The pressure at which the minimum direct gap of In4BrCl3 (P4/mmm) equals 1.071 eV within 0.020 eV is sought. Calculations are carried out with optB88-vdW in SIESTA 5.4.2. No setting other than 0, 1.5, 3 and 4.5 GPa can be used in a run.

Starting at 0 GPa, the first result is 1.209 eV. The first run was made at the extreme setting of the range, and the value obtained there was too high. Only settings on one side remain, so 1.5 GPa is run next. It gives 1.065 eV.

This is within the tolerance around the target of 1.071 eV, and the search is ended after two runs. For a result of exactly 1.071 eV, interpolation between the runs gives a setting of approximately 1.44 GPa.